Calculations with PET-OMat-S in UPET determine the pressure at which the volume per atom of Mg3Zn2O5 (I4/mmm) comes to 9.170 Å³, within 0.090 Å³. Calculations are available only at 0, 5, 10 and 20 GPa.

The first run, at 0 GPa, gives 9.880 Å³.

The current value is too high. It is known that pressure lowers the volume per atom, so the search moves to 5 GPa and obtains 9.594 Å³.

A linear estimate from the last two runs puts the target near 12.4 GPa. The closest setting available is 10 GPa, which gives 9.344 Å³.

The change went the right way but not far enough. At 20 GPa, further on, the result is 8.914 Å³.

Between the neighbouring settings 10 GPa and 20 GPa, the results pass the target 9.170 Å³ without either coming within the tolerance. Setting 10 GPa comes closest, with 9.344 Å³. By linear interpolation the target would be reached at about 14.0 GPa.

The runs above are tabulated in the order made.

```
pressure (GPa),volume per atom (Å³)
0,9.880
5,9.594
10,9.344
20,8.914
```